### Finding the strain along [100] under uniaxial stress that gives Na4SeSO8 (F222) the desired volume per atom

At which strain along [100] under uniaxial stress does the volume per atom of Na4SeSO8 (F222) come to 12.72 Å³, within 0.01 Å³? The question was answered with r2SCAN+D3(BJ) calculations carried out in the unnamed plane-wave code. Runs are available at -3.6, -2.4, -1.2 and 0 % and at no other settings, which means the setting in question can only be one of these.

The initial run is made at −3.6 % and gives 12.69 Å³.

It is known that stretching a crystal usually gives it more volume. With the current value too low, this pointed the search toward −1.2 %, and the run there gave 12.81 Å³.

The runs at −3.6 % and −1.2 % fall on either side of the target, and a run at −2.4 %, between them, gives 12.74 Å³.

The search ended without a setting inside the tolerance. Between the neighbouring settings −3.6 % and −2.4 %, the results bracket 12.72 Å³, yet both miss it by too much. The closest is −2.4 % with 12.74 Å³, while linear interpolation places the target near −2.9 %.